**Locating the biaxial strain in the (100) plane at which B3As2P (Imm2) reaches the wanted band gap**

We look for the biaxial strain in the (100) plane that gives B3As2P (Imm2) a band gap of 1.692 eV, to within 0.009 eV, using G0W0@PBE in VASP. The structures come from an earlier relaxation with r2SCAN, a different method from the one used here. The only settings we can calculate are 0, +0.8, +1.6 and +2.4 %.

Starting point 0 %. Result: 1.820 eV. The value from the first run, at an end of the range, is too high. The search therefore continues on the remaining side with +1.6 %, and the result is 1.696 eV. That is within the tolerance. The search takes two runs in total.